This memo describes a search for the share of Si replaced by Ge at which Si2As2O (Cmc2_1) has a band gap of 0.70 eV, with a tolerance of 0.03 eV. The calculations use PBEsol in Quantum ESPRESSO. Calculations are available only at the following settings: 0, 25, 50, 75 and 100 %.

A first calculation at 75 % yields 0.49 eV. With the value too low and only one run available, the correct direction is unknown. A run at 100 % gives 0.47 eV. The step proved to be in the wrong direction. A run at 25 %, on the opposite side, yields 0.70 eV. The result agrees with the target of 0.70 eV within the tolerance, so no further runs are needed.